# Setting the band gap of AlGaPN (Cm) by varying the biaxial strain in the (010) plane

The aim is a band gap of 1.11 eV for AlGaPN (Cm), within 0.01 eV. The biaxial strain in the (010) plane required is searched for with HSE06@PBE in GPAW 26.7.0. Prior to these calculations, the structures had been relaxed with PBEsol. Calculations are available for -3, -2, -1 and 0 % only.

At 0 %, the first run yields 0.92 eV. The first run was made at the extreme setting and gave a value that is too low, so only settings on one side remain. The next run, at −1 %, gives 1.07 eV.

The setting is moved on in the same direction to −3 %, as the last step was too short. The result is 1.22 eV. A straight line through the last two runs reaches the target at about −1.5 %. The nearest available setting, −2 %, gives 1.14 eV. The results for the neighbouring settings −2 % and −1 % bracket the target of 1.11 eV, and no setting in between is available. Neither is within the tolerance. −2 % is closest, with 1.14 eV. By linear interpolation the target corresponds to about −1.6 %.